# MgO (rock salt): biaxial strain in the (111) plane required for a target electronic permittivity

The aim is the biaxial strain in the (111) plane that brings the electronic permittivity of MgO (rock salt) to 3.318, within 0.005. Calculations with PBEsol in Quantum ESPRESSO answer this. Calculations are available only at -1.5, 0, +1.5 and +3 %.

The calculation at 0 % comes first and gives 3.246. Too low, but with one run the direction is unknown. A second run at +1.5 % gives 3.278. A linear estimate from the last two runs puts the target at about +3.4 %. The nearest setting available is +3 %, which gives 3.315. The target of 3.318 is thus met within tolerance, after three runs.

The runs described above are summarized in the following table, in order of execution.

```
strain (%)  electronic relative permittivity
0                                      3.246
1.5                                    3.278
3                                      3.315
```